Our goal here is a lattice parameter c of 11.22 Å for Ni6Pt2Si7Ge (Pm), within 0.02 Å. We vary the pressure and calculate each setting with r2SCAN in the unnamed code. The settings we can actually compute are 0, 5, 10 and 15 GPa, and that is the full list.

At 10 GPa, our first calculation gives 11.26 Å.
Right now we are too high. Here the physics helps: pressure usually shortens the lattice parameters. That points us to 15 GPa, which gives 11.16 Å.
No setting does the job. The neighbours 10 GPa and 15 GPa bracket 11.22 Å, but both miss the tolerance. Of the two, 10 GPa gets nearest, with 11.26 Å. Interpolating linearly between them, we would hit 11.22 Å at about 12.0 GPa.